To find the strain along [001] under uniaxial stress at which MgAg2 (Immm) attains a Fermi velocity of 12.305 ×10⁵ m/s, within 0.007 ×10⁵ m/s, we performed a series of WC calculations with Elk. Structural relaxation had been carried out separately with LDA before the properties were computed. Since runs are possible only at -2.25, -1.5, -0.75 and 0 %, the answer is restricted to these values.

We began at -2.25 %, where the calculation yields 12.445 ×10⁵ m/s. With the first run at the edge of the range giving too high a value, the search could continue in one direction only, and the run at -1.5 % then gave 12.397 ×10⁵ m/s. A straight line through the last two results reaches the target at about -0.06 %. The nearest available setting is 0 %, which gives 12.306 ×10⁵ m/s. The result is thus within the tolerance, and the search concluded after three runs in total.